For Mg2PBr (R3m), the thickness of a film with (11-20) faces is to be found at which the electron affinity comes to 4.01 eV, with a tolerance of 0.03 eV. The runs are done with PBE in GPAW. The runs are restricted to 4.2, 8.5, 12.7 and 16.9 Å.

At 4.2 Å, a value of 3.50 eV is found in the first run. Too low a value was returned by the first run, made at an extreme setting. This left settings on a single side, of which 8.5 Å was taken next. It gave 4.02 eV. The result lies close enough to the target, and no further runs are needed. In total, two runs were made.